The task is set for Hf2TiNbO8 (Cmmm). At which biaxial strain in the (001) plane does its volume per atom come to 12.32 Å³, within 0.02 Å³? Calculations with MACE-MPA-0 in MACE 0.3.16 are used to answer this. Available settings: 0, +0.8, +1.6 and +2.4 %. No other settings can be run.

The starting point is 0 %. There, 12.19 Å³ is found.
The present value is too low. The side to search is set by a known relation: stretching a crystal usually gives it more volume. Accordingly +1.6 % is used. It yields 12.43 Å³.
The target is placed at about +0.87 % by a straight line through the last two runs. The run at +0.8 %, the nearest setting, gives 12.31 Å³.
The result is close enough to 12.32 Å³, and the search is complete.